Our goal is a minimum direct gap of 1.70 eV, within 0.10 eV, and the candidates are 10 crystals of space group Imm2 that contain carbon. Each is calculated separately with r2SCAN using VASP. Before the search begins, it helps to recall the mean nearest-neighbour distance of each candidate, which earlier calculations have already provided. These values are given in the following table.

| candidate | mean nearest-neighbour distance (Å) |
|---|---|
| ZrSi2Ge2C | 2.11 |
| Si2SnCO8 | 1.57 |
| SiCO4 | 1.43 |
| Hf2Al3C2N3 | 2.11 |
| SiC2 | 1.69 |
| Si2Ge2SnC | 2.12 |
| K4HfCS6 | 2.38 |
| TiSi4C5 | 1.90 |
| Si4GeC5 | 1.89 |
| Si4SnC5 | 1.90 |

For crystals of space group Imm2 that contain carbon, earlier results suggest that the mean nearest-neighbour distance and the minimum direct gap tend to move in opposite directions: a larger mean nearest-neighbour distance mostly comes with a smaller minimum direct gap. This guides the choice of candidates. Our first calculation is for SiCO4, and it returns a minimum direct gap of 6.09 eV. Being above the target, the result points toward a larger mean nearest-neighbour distance, so we calculate Si2Ge2SnC (2.12 Å) and find 0.59 eV. That result is too low, so a crystal with a smaller mean nearest-neighbour distance comes next: TiSi4C5, whose mean nearest-neighbour distance is 1.90 Å. It gives 1.53 eV. Drawing a straight line through the two latest results, we expect the target near a mean nearest-neighbour distance of 1.86 Å. The closest remaining candidate is Si4GeC5 (1.89 Å), which yields 1.71 eV. This crystal is therefore the one the search was looking for.